We determine at what pressure the density of WSnO5 (I4mm) comes to 4.89 g/cm³ within a tolerance of 0.03 g/cm³. The calculations are carried out with PBE in VASP. The setup permits computations at 0, 3, 6 and 12 GPa, and no further settings are included in the series.

The search opens with a run at 12 GPa, which gives 5.34 g/cm³.

As the current result is too high and pressure raises the density, the search continues on the side this indicates, with 3 GPa. That run gives 4.88 g/cm³. The result therefore agrees with the target of 4.89 g/cm³ within the tolerance, and no further runs are needed.